Determination of the share of As replaced by Sb at which In2AsP (P3m1) attains a prescribed Debye temperature

The aim is to find the share of As replaced by Sb that brings the Debye temperature of In2AsP (P3m1) to 159 K, within 4 K. This is done by a sequence of calculations with SevenNet-0 in SevenNet. The settings open to calculation are restricted to 0, 33.3, 66.7 and 100 %.

A first calculation is made at 0 %, giving 237 K. The first run was made at the outermost setting available, and the value it gave lies above the target. Only settings on one side therefore remain, and the next run is made at 66.7 %, which gives 179 K. If the last two runs are joined by a straight line, the target is reached at about 90 %. The nearest setting that can be used is 100 %, where the value is 158 K. With this result the target of 159 K is reached within the tolerance, and the search is ended.